At which biaxial strain in its plane does the work function of ZrSnTe4 (single layer) come to 5.32 eV, within 0.01 eV? Runs with PBE in GPAW 26.7.0 were made to find out. The set of settings was fixed in advance at 0, +1, +2 and +3 %, so runs could be made at these values only.

The first run, at +2 %, gave 5.37 eV. The result exceeded the target, but a single run gave no direction. A second run at +1 % gave 5.31 eV. The result fell within the tolerance, and no further runs were needed.